Using UPET with PET-MAD-S 1.6, we search for the biaxial strain in the (010) plane at which TaNbIn2O8 (P2) has a strain normal to the plane of −1.08 %, to within 0.30 %. Runs can be done at -2.4, -1.2, +1.2 and +2.4 %, but not at any setting in between or beyond.

At +2.4 %, the first result is −2.38 %. So far the value is too low. Since a crystal that is stretched in a plane usually gets thinner across it, the next setting to try is −1.2 %, which gives 1.29 %.

Drawing a straight line through the last two points puts the target near +1.1 %, so we run at +1.2 %, the closest setting available, and get −1.23 %. That falls close enough to −1.08 %, and the search is done.

All runs from this study are collected in the following table, from first to last.

```
strain (%)  normal strain (%)
2.4                     −2.38
−1.2                     1.29
1.2                     −1.23
```